**A worked example: setting the strain normal to the plane of GaInH6N2F6 (Cm) through the biaxial strain in the (001) plane**

This section shows how the biaxial strain in the (001) plane needed for a strain normal to the plane of 0.923 % in GaInH6N2F6 (Cm) can be found by calculation. We accept a deviation of 0.200 % and use PBEsol in VASP 6.6.1. It should be kept in mind that runs are possible at -2, -1, +1 and +2 % and at no other settings.

At -2 %, the calculated value is 1.693 %. The value so far is too high. We know that a crystal that is stretched in a plane usually gets thinner across it, so the next setting to try is -1 %. It gives 0.844 %.

With this result the target is met within the tolerance. In total the search required two runs. If we interpolate between the results, we find that exactly 0.923 % would be obtained at approximately -1.09 %.